Using Quantum ESPRESSO 7.5 with PBEsol, I searched for the biaxial strain in the (001) plane at which the band gap of ZrHf3O8 (Amm2) comes to 4.427 eV, within 0.010 eV. The geometries used here were relaxed with PBE first. The runs are limited to the following settings: -0.8, 0, +0.8 and +1.6 %.

At 0 % the result is 4.393 eV.

That's too low, and one run doesn't show which way to go, so the next is at -0.8 %. It gives 4.450 eV.

This search ends without a match. The target, 4.427 eV, falls between the results for the neighbouring settings -0.8 % and 0 %, and neither is close enough. -0.8 % comes nearest, with 4.450 eV. A linear estimate puts the target at roughly -0.48 %.